To find which of 16 crystals of space group P1 reaches a mean nearest-neighbour distance of 1.7475 Å within 0.0300 Å, the mean nearest-neighbour distance is calculated for one candidate after another with r2SCAN in the unnamed code. The following table gives the known mean atomic mass of every candidate.

| candidate | mean atomic mass (u) |
|---|---|
| KNaLi6Pb2O8 | 35.9 |
| ScAlGa4In2S12 | 48.3 |
| Al2GaInSbN3 | 50.3 |
| Al8AgAu4Pt3 | 106.1 |
| ZnGa2CdCu2S6 | 53.1 |
| Al4Ga4Si3GeO20 | 27.0 |
| Ga6In6Sb9AsP2 | 97.5 |
| Al2GaInSbP3 | 56.6 |
| Ag2H6SeSO10 | 24.6 |
| Nb4As3P | 78.4 |
| TaAlO4 | 45.3 |
| AlGaCu2SeS3 | 49.9 |
| ZnCu2GeTe2Se2 | 84.8 |
| Al2GaInSbAs3 | 73.1 |
| CdAg2SnTe3S | 107.7 |
| Ga2CuAgTeSe3 | 84.4 |

Trend from earlier results, limited to crystals of space group P1: higher mean atomic mass, mostly larger mean nearest-neighbour distance. Candidates are picked accordingly.

The first candidate is Al2GaInSbP3, with a calculated mean nearest-neighbour distance of 2.4183 Å.

This is too high, so the next candidate has a lower mean atomic mass: Al4Ga4Si3GeO20, with 27.0 u. It gives 1.7288 Å.

This is the crystal that was looked for, after two runs.